The minimum direct gap of Si3GeO8 (C2/m) is to be brought to 3.183 eV, with a tolerance of 0.009 eV, by varying the biaxial strain in the (010) plane. All values are obtained from PBE calculations in CP2K 2026.2. It is assumed that runs are possible at 0, +0.75, +1.5 and +2.25 % and at no other settings.

At +0.75 %, the calculation yields 3.242 eV. This is too high, and from a single run the direction of the next step cannot be known. A second run is therefore made at 0 %, giving 3.313 eV.

A straight-line estimate from the last two runs gives approximately +1.37 %. The nearest possible setting, +1.5 %, is taken, and a value of 3.181 eV results. The required value, 3.183 eV, is reproduced within the tolerance, and the search is concluded.